To find the biaxial strain in the (0001) plane that gives MnFeAs (P-62m) an in-plane stress of -3.35 GPa (within 0.30 GPa), I ran a series of PBEsol calculations in VASP. Runs can be set up at -2, -1, +1 and +2 %, but not at any setting other than these.

A first run at +1 % comes out at 0.62 GPa. Here it helps to recall that more stretching needs more tensile stress. The value is currently too high, so the next run uses -1 % and gives -1.03 GPa.

The result moved toward the target but did not reach it. A run further along, at -2 %, gives -3.15 GPa. This result is close enough to -3.35 GPa, and the search ends after three runs.